We look for the pressure that brings the lattice parameter a of ScAuGe (P6_3mc) to 4.259 Å, within 0.007 Å, using r2SCAN calculations in VASP. Only the settings 0, 5, 10 and 15 GPa are available for runs.

At 0 GPa the first run gives 4.325 Å. So far the value is too high, and pressure usually shortens the lattice parameters. Hence the next run uses 10 GPa. Result: 4.243 Å.

With the target between the results at 0 GPa and 10 GPa, the next setting is 5 GPa, giving 4.280 Å. The target 4.259 Å lies between the results of the neighbouring settings 5 GPa and 10 GPa, yet both miss the tolerance. Closest: 10 GPa, giving 4.243 Å. Linear interpolation puts the target at about 7.8 GPa.